Volume per atom of AlBN2 (Amm2) as a function of pressure

The task: find the pressure at which the volume per atom of AlBN2 (Amm2) comes to 9.879 Å³, within 0.060 Å³. The runs use PBE+D3(BJ) in VASP 6.6.1. For this search, the available settings are 0, 2, 4 and 6 GPa. Values in between cannot be calculated.

At 0 GPa, the first run gives 10.725 Å³. We know that pressure lowers the volume per atom. The current value is too high. This points to 2 GPa as the next setting. The result is 10.240 Å³.

Next comes a linear estimate. The last two runs point to about 3.5 GPa. At 4 GPa, the closest setting, the result is 9.896 Å³. This is within the tolerance. The search ends.